Which of 15 crystals of space group Cm has a minimum optical phonon frequency of 86.32 cm⁻¹, within 5.00 cm⁻¹? The minimum optical phonon frequency is calculated for one candidate at a time, with PET-OMAD-S in UPET 0.3.1.

For each candidate, the bulk modulus had already been calculated. These values are collected in the table below.

```
candidate    bulk modulus (GPa)
Zn2Cd3Se3S2                  59
Zn2Al5Cu3                    95
VW2Si3                      208
Al6As2PN3                   111
ZrSi2Ge3                     75
AlInB4Sb6                    73
TaNbCN                      285
Al2PN                       111
AlIn5As6                     55
MgAl4SnN6                   168
In4SbAs2P                    52
Bi2Sb2Te5Se                  33
TaAl7CuMo2                  143
Al4SbAs2P                    65
Ti3Mo3C5                    222
```

Among crystals of space group Cm, a higher bulk modulus has mostly been found together with a higher minimum optical phonon frequency in earlier results, and the selection was guided accordingly. The search begins with TaNbCN, which gives 187.86 cm⁻¹. With the result too high, TaAl7CuMo2 is taken next, as its bulk modulus of 143 GPa is lower. It gives 108.19 cm⁻¹. A crystal with a lower bulk modulus is required, as the last value is too high. Al2PN, whose bulk modulus is 111 GPa, yields 106.07 cm⁻¹. Since the value is too high, a candidate with a lower bulk modulus is chosen. ZrSi2Ge3 (75 GPa) gives 53.65 cm⁻¹. A straight line through the last two results puts the target at a bulk modulus of about 97 GPa. Of the remaining candidates, Zn2Al5Cu3 comes closest (95 GPa), and it gives 86.42 cm⁻¹. The target 86.32 cm⁻¹ is thereby met, so this crystal was taken as the one looked for.